For Zn2As2O7 (C2/m), we vary the biaxial strain in the (010) plane until the in-plane stress matches 3.3 GPa to within 0.3 GPa, calculated with r2SCAN in VASP. The accessible settings are restricted to -2, -1, +1 and +2 %.

At −2 %, the initial calculation yields −3.3 GPa. −1 % is chosen next because the value is too low and more stretching needs more tensile stress. This run gives −1.7 GPa. The last two results, joined by a straight line, meet the target at roughly +2.1 %. At +2 %, the nearest setting, the calculation yields 3.4 GPa. This value falls inside the tolerance, which concludes the search.